The question for this part of the work was at what strain along [1-100] under uniaxial stress the mean nearest-neighbour distance of MoC (WC type) comes to 2.182 Å, within 0.001 Å. We answered it with SCAN calculations in VASP 6.6.1. The set of settings we were able to run comprises -2, -1, 0, +1 and +2 % and nothing else.

A first run at +2 % yielded 2.193 Å. Since stretching a crystal usually moves its atoms apart, and the value found so far was too high, the search shifted to 0 %, where the result was 2.191 Å. Since the previous step moved the right way without reaching the target, the next run was placed further on, at -1 %, giving 2.183 Å. The result matches the target of 2.182 Å within the tolerance, and with three runs made the search was finished.